For AlGa3O6 (Cm), which biaxial strain in the (001) plane gives a volume per atom of 10.00 Å³, within 0.02 Å³? We answer this with calculations in UPET 0.3.1, using PET-MAD-S 1.6+D3(BJ). A run may be requested at -0.75, 0, +0.75 and +1.5 %, but not at any other setting.

The search starts at 0 %. The result there is 10.09 Å³.
As things stand the result is too high. We know that stretching a crystal usually gives it more volume, and this points towards -0.75 %. That setting gives 9.99 Å³.
The result falls within the tolerance, so no further runs are needed. In all, two runs were made.
To reach 10.00 Å³ exactly, interpolation between the runs suggests a setting of about -0.675 %.